I wanted to find out which of 10 films that contain phosphorus had an ionisation energy of 5.894 eV, within 0.070 eV. The candidates were calculated one at a time with LDA in VASP.

From earlier calculations, the band gap of every candidate was already known. These values are listed below.

| candidate | crystal structure | film | band gap (eV) |
|---|---|---|---|
| NaSnP(11-20) | P6_3mc | 3.8 Å | 0.661 |
| AlP(110) | zinc blende | 3.9 Å | 2.187 |
| InBP2(11-20) | R3m | 5.4 Å | 0.191 |
| ZnSnP2(110) | I-42d | 7.9 Å | 0.555 |
| InCuPI(11-20) | R3m | 14.5 Å | 0.824 |
| GaPO4(110) | C222_1 | 14.5 Å | 4.186 |
| GaIn2P3(100) | Imm2 | 8.0 Å | 1.157 |
| Ga3AsP2(11-20) | P3m1 | 5.8 Å | 0.166 |
| BP(110) | zinc blende | 6.4 Å | 0.473 |
| ZnSiAsP(11-20) | R3m | 3.8 Å | 1.350 |

The choice was guided by earlier results for films that contain phosphorus, in which a larger band gap was mostly found together with a higher ionisation energy.

First, Ga3AsP2(11-20) was calculated, giving an ionisation energy of 5.423 eV.

The value was too low. The next candidate therefore had a larger band gap: NaSnP(11-20), with 0.661 eV, which gave 4.002 eV.

For NaSnP(11-20), the result went the wrong way, against the rule of thumb. The band gap was therefore not the whole story, and the search continued. To bring the value up, a candidate with a larger band gap was needed. The choice was AlP(110), at 2.187 eV, and its result was 6.196 eV.

Because the result was too high, the search turned to a smaller band gap. ZnSiAsP(11-20), with a band gap of 1.350 eV, gave 5.860 eV.

This crystal was therefore the one sought, found after four runs.